Screening crystals that contain scandium for a target density

Task: find which of 11 crystals that contain scandium has a density of 7.4 g/cm³, within 0.1 g/cm³. The density is calculated for one candidate at a time, with SevenNet-0 in SevenNet. The table lists the known mean atomic mass of each candidate.

| candidate | structure | mean atomic mass (u) |
|---|---|---|
| Ba2LiScO4 | P4/mmm | 48.82 |
| ScHO2 | Pnma | 19.49 |
| YScN2 | P4/mmm | 40.47 |
| Sc2TaNbAgAu | Cm | 111.43 |
| Y2Sc3InN6 | Cm | 42.63 |
| Y3ScCu4 | Im-3m | 70.73 |
| LuScAlGaO6 | R3 | 41.26 |
| BaSc2HfO6 | I-42m | 50.17 |
| LaScAl4 | Pmma | 48.63 |
| ScGa2InO6 | P-3m1 | 39.52 |
| YScTa2O8 | Cm | 51.98 |

Earlier results for crystals that contain scandium show that a higher mean atomic mass mostly goes with a higher density. This guides the choice.

Run 1 is Ba2LiScO4. The density comes out at 4.6 g/cm³. Too low. Next is a crystal with a higher mean atomic mass: Y3ScCu4, at 70.73 u. It gives 5.9 g/cm³. Below target. Next candidate: Sc2TaNbAgAu, whose mean atomic mass is higher at 111.43 u. Result: 9.4 g/cm³. Summary after three runs: the wanted crystal should have a mean atomic mass from 70.73 u to 111.43 u. This estimate comes from the results and the search rule. No remaining candidate fits the interval. The best result was 5.9 g/cm³, for Y3ScCu4.